The search looks among 9 crystals of space group R3 for one with a minimum direct gap of 3.507 eV, to within 0.100 eV. Candidates are calculated one after the other with HSE06@PBE in GPAW 26.7.0. The geometries come from an earlier relaxation with PBEsol. The table below gives the mean atomic mass of every candidate, which is known in advance.

```
candidate   mean atomic mass (u)
AlGa5As4P2                  61.4
AlGa2InO6                   37.7
MgZnSi2O6                   24.2
ZrZn2GeO6                   39.1
Zn2GeSnO6                   41.8
LiTaNbHO6                   37.8
Hf2ZnCdO6                   63.1
ZnGeSn2O6                   47.1
Li7NbO6                     17.0
```

Among crystals of space group R3, a higher mean atomic mass has mostly gone with a smaller minimum direct gap in earlier results, and the search uses this as a guide. The calculation for ZrZn2GeO6, the first candidate, gives 5.076 eV. That is too high, so a crystal with a higher mean atomic mass comes next: AlGa5As4P2, whose mean atomic mass is 61.4 u. It gives 1.610 eV. Joining the last two results with a straight line points to a mean atomic mass of roughly 49.2 u. Of those left, ZnGeSn2O6, at 47.1 u, is nearest. It gives 3.216 eV. By a linear estimate from the last two results, the target lies near a mean atomic mass of 44.5 u. The closest remaining candidate is Zn2GeSnO6 (41.8 u), which gives 3.253 eV. The search ended without a match. Judging by the results so far and the rule that guided the search, the wanted crystal should have a mean atomic mass between 39.1 u and 41.8 u, but none of the untried candidates falls in that range. The closest result was that of Zn2GeSnO6, at 3.253 eV.